The task is to find the strain along [0001] under uniaxial stress at which the mean nearest-neighbour distance of GaBP2 (P3m1) reaches 2.0886 Å, within 0.0010 Å. We answer this with PET-MAD-S 1.6 calculations in UPET 0.3.1. You can pick from -2, -1, 0, +1 and +2 %, and no other settings are possible for the runs.

The first setting is +2 %, which gives 2.0934 Å. We know that stretching a crystal usually moves its atoms apart. With the current value too high, that points towards 0 %, and the run there gives 2.0793 Å. Fitting a straight line to the last two points gives about +1.3 %. The closest setting we can use is +1 %, with a result of 2.0860 Å. No available setting hits the target. The settings +1 % and +2 % are neighbours, and 2.0886 Å falls between their results without either coming close enough. The best we have is +1 %, which gives 2.0860 Å. Interpolating linearly between them, the target would be reached at about +1.4 %.

The following table gives each run mentioned so far, in the order in which it was made.

```
strain (%)  mean nearest-neighbour distance (Å)
2                                        2.0934
0                                        2.0793
1                                        2.0860
```